Exercise: find the biaxial strain in the (110) plane for which the Fermi velocity of YO (zinc blende) equals 3.867 ×10⁵ m/s to within 0.009 ×10⁵ m/s. We use PBE, as implemented in SIESTA. Runs are possible only at the settings -2, -1, 0, +1 and +2 %.

A first calculation at +2 % yields 3.730 ×10⁵ m/s. A first result below the target at the outermost setting leaves only one direction open. The search therefore turns to 0 % and finds 3.865 ×10⁵ m/s. The result agrees with the target 3.867 ×10⁵ m/s within the tolerance. We stop after two runs.